This report tracks a search: we vary the biaxial strain in the (001) plane for CsCl (CsCl type) until its band gap reaches 5.393 eV within 0.010 eV, calculating with AM05 in SIESTA 5.4.2. At present the workflow accepts just the settings -1.5, -0.75, 0, +0.75 and +1.5 %.

We begin with a run at 0 %, which gives 5.350 eV. We are below the target, but one result cannot show the direction. A second run at -1.5 % gives 5.427 eV. By a linear estimate, the target lies at about -0.84 %. The run at -0.75 %, the nearest available setting, gives 5.396 eV. The run at -0.75 % gives 5.396 eV and meets the target of 5.393 eV. The search takes three runs.